## Biaxial strain in the (010) plane as a means to set the electronic permittivity of PbCl2 (Pnma)

PBEsol calculations with VASP 6.6.1 locate the biaxial strain in the (010) plane giving PbCl2 (Pnma) an electronic permittivity of 4.960 (tolerance 0.010). The accessible settings are restricted to 0, +1.2, +2.4 and +3.6 %.

A first calculation at 0 % yields 5.211.

The first run, at an extreme setting, gave a value too high, so only settings on one side remain. +1.2 % is next and gives 5.137.

The last two results, joined by a straight line, meet the target near +4.1 %. At +3.6 %, the closest available setting, the value is 4.964.

This satisfies the tolerance, and the search is complete after three runs.